To find where the density of Li2CuCl3 (P-3m1) equals 3.085 g/cm³ within 0.020 g/cm³, we vary the pressure and calculate each setting with WC in SIESTA. We compute this quantity only at 0, 3, 6 and 9 GPa.

A first calculation at 6 GPa gives 3.452 g/cm³.

So far the value is too high. The known trend that pressure raises the density points toward 0 GPa, and the run there produces 3.093 g/cm³.

The value at 0 GPa, 3.093 g/cm³, satisfies the target, so we stop after two runs.